Calculations with PBEsol in Quantum ESPRESSO 7.5 are used to find the pressure that brings the lattice parameter c of KLaO2 (R-3m) to 17.541 Å within 0.050 Å. Only the following settings can be evaluated: 0, 2.5, 5 and 7.5 GPa.

The starting point is 0 GPa. The result there is 18.499 Å. The value so far is too high. Since pressure usually shortens the lattice parameters, the next run uses 2.5 GPa, which gives 18.145 Å. The linear estimate based on the last two runs is approximately 6.8 GPa. The closest setting that can be used is 7.5 GPa, and it yields 17.552 Å. This is within the tolerance of the target, and the search ends.